Using PBE+D3(BJ) as run in CP2K, calculations are performed for GaInP2 (R3m) at several values of the biaxial strain in the (0001) plane until its minimum direct gap lies within 0.01 eV of 0.69 eV. For this question, the available settings are -1.5, 0, +1.5 and +3 %. Runs at any setting in between cannot be made.

Starting at 0 %, the calculation returns 0.62 eV. This is too low, and a single run does not show which way the setting should move, so a second run is made at -1.5 %. It gives 0.69 eV. This is within the tolerance, and the search ends here after two runs.